For TaW3 (Pm-3n), we search for the biaxial strain in the (110) plane that yields a density of 18.12 g/cm³ within 0.04 g/cm³, running PBEsol calculations in GPAW 26.7.0. Only the settings -2, -1, 0, +1 and +2 % enter the calculations, so the answer must come from among them.

At 0 %, the first calculation yields 18.49 g/cm³.

The value so far is too high. Since stretching a crystal usually lowers its density, the search moves to +2 %, which gives 18.14 g/cm³. The value now falls within the tolerance, which ends the search after two runs.